# Crystals of three elements screened for a target longitudinal speed of sound

We seek, among 12 crystals of three elements, a crystal with a longitudinal speed of sound of 6.81 km/s. A deviation of 0.10 km/s is accepted. Each candidate is calculated separately with PET-OMAD-S, using UPET.

For each candidate, the volume per atom has already been calculated. We collect these values here.

| candidate | structure | volume per atom (Å³) |
|---|---|---|
| In7CuAu4 | P-43m | 22.319 |
| ZrHfV4 | Cm | 15.792 |
| In3P2N | I-4m2 | 21.692 |
| Ti3CN2 | C2/m | 9.460 |
| K5Br2Cl3 | R-3m | 32.231 |
| Zr2HfN3 | I4/mmm | 11.638 |
| In4SbN3 | P-43m | 19.435 |
| ZrPdGe | half-Heusler | 18.835 |
| Ta10NbV | C2/m | 17.316 |
| ZnAgPt2 | P4/mmm | 14.807 |
| Y2GaN3 | Cm | 14.989 |
| NbWMo2 | Cmmm | 15.915 |

For crystals of three elements, earlier results indicate that the volume per atom and the longitudinal speed of sound tend to move in opposite directions. This informs which candidate to try.

The starting candidate is In7CuAu4. The value obtained is 2.89 km/s.

This is too low. The next candidate should have a smaller volume per atom. We take Ti3CN2, with a volume per atom of 9.460 Å³. It gives 9.81 km/s.

A straight line through the two latest results suggests a volume per atom of about 15.035 Å³. Since Y2GaN3 lies nearest, at 14.989 Å³, it is calculated next. The value is 5.83 km/s.

On a linear estimate, the target corresponds to a volume per atom of about 13.628 Å³. The nearest remaining candidate is ZnAgPt2, with a volume per atom of 14.807 Å³. It yields 3.95 km/s.

This result for ZnAgPt2 runs against the rule of thumb. Other factors besides the volume per atom play a part. The search proceeds. Since the value falls short of the target, the next candidate was chosen with a smaller volume per atom. This is Zr2HfN3, at 11.638 Å³, and the result was 6.82 km/s.

This is the crystal we were looking for.